The formation energy across crystals that contain barium and the search for a target value

Using r2SCAN in VASP, we calculate the formation energy of 17 crystals that contain barium one by one until one reaches -1.90 eV/atom within 0.10 eV/atom.

The following table collects the mean nearest-neighbour distance of the candidates, taken from earlier calculations.

```
candidate	structure	mean nearest-neighbour distance (Å)
Ba2NbO4	I4/mmm	2.2307
BaMgZrHfO6	I-4	2.1610
BaSrZrHfO6	P4mm	2.2367
BaCu2AsP	P4mm	2.4971
BaTaNO2	P4/mmm	2.2225
BaCaZr2O6	I-42m	2.2048
BaPbO3	I4/mcm	2.2925
BaSrSb2O6	Cm	2.1514
BaSrZrTiO6	F-43m	2.1656
Ba2CuTe3	P-6	2.8020
Ba8S7O	P-3m1	3.0615
BaGa5	P6/mmm	2.8464
BaRh2As2	I4/mmm	2.6440
BaTiO3	P4mm	2.0972
BaTiO3	Amm2	2.0772
Ba3P2S8	P-3m1	2.2900
BaNa2NCl	P4/mmm	2.6303
```

The choice follows a trend in earlier results for crystals that contain barium: a larger mean nearest-neighbour distance usually comes with a higher formation energy.

The first candidate is BaTiO3 (P4mm), and its formation energy comes out as -3.45 eV/atom.

Too low. The next candidate, BaCu2AsP, has a larger mean nearest-neighbour distance (2.4971 Å) and yields -0.43 eV/atom.

A linear estimate from the last two results suggests a mean nearest-neighbour distance of about 2.3024 Å. Among those left, BaPbO3 is closest with 2.2925 Å. Its result is -1.95 eV/atom.

This crystal is the one the search looks for, so it ends here.